Searching sheets that contain selenium for a given ionisation energy

The candidates are 11 sheets that contain selenium. The goal is an ionisation energy of 4.8 eV, within 0.1 eV. Each candidate is calculated separately with PBE+rVV10L in VASP 6.6.1. PBE+D3(BJ) was used for an earlier relaxation of the crystal structures. Earlier calculations give the band gap for every candidate. They are listed below.

```
candidate	form	band gap (eV)
Bi2TeSe2	single layer	1.164
HfSeS	single layer	0.714
WTeSe	4 layers	0.599
GaSe	single layer	2.007
BiSb3Te4Se2	2 layers	0.378
PtSe2	parallel, Se over a deeper Se	0.203
SrSbSe3	2 layers	1.318
PtSnSe4	single layer	0.784
GaInSe2	2 layers	1.161
Ti2SeS3	single layer	0.383
Sb2Se3	2 layers	0.708
```

Earlier results cover sheets that contain selenium. They show that a larger band gap mostly comes with a higher ionisation energy. The workflow uses this to pick candidates.

The search begins with Ti2SeS3, which gives an ionisation energy of 6.3 eV. The value is too high. PtSe2 is calculated next, because its band gap of 0.203 eV is smaller. The result is 4.8 eV. This crystal is the one that was looked for. The search ends here.